This memo sets out a search among 11 carbon interstitials for a defect formation energy of 5.56 eV within 0.20 eV, calculating one candidate at a time with PET-OMat-S in UPET.

Earlier calculations give the following values of maximum shift of a host atom for the candidates.

```
candidate    crystal structure                            defect  max. shift of a host atom (Å)
AlPtMo6                   Pm-3  C interstitial, cell of 33 atoms                           0.39
AlNi3               Cu3Au type  C interstitial, cell of 33 atoms                           0.07
CdPt3               Cu3Au type  C interstitial, cell of 33 atoms                           0.06
MoN                   P6_3/mmc  C interstitial, cell of 33 atoms                           0.85
ThAl3                 P6_3/mmc  C interstitial, cell of 25 atoms                           0.14
Ta2NbC3                 I4/mmm  C interstitial, cell of 31 atoms                           0.34
Al4C3                     R-3m  C interstitial, cell of 29 atoms                           0.67
Si4Ge3Sn2C3               Pmm2  C interstitial, cell of 25 atoms                           1.35
TiN                  rock salt  C interstitial, cell of 33 atoms                           1.26
Ta4Co2N                  Fd-3m  C interstitial, cell of 29 atoms                           0.07
Ti3WC4                    R-3m  C interstitial, cell of 33 atoms                           0.47
```

Among carbon interstitials, a larger maximum shift of a host atom has generally gone with a higher defect formation energy in earlier results, and the search is steered accordingly. First candidate: the C interstitial in AlPtMo6, giving a defect formation energy of 2.22 eV. The value falls short of the target. We therefore moved to the C interstitial in TiN, whose maximum shift of a host atom is larger at 1.26 Å, and obtained 5.47 eV. The result lies within tolerance of the target of 5.56 eV, so the search closes with this crystal.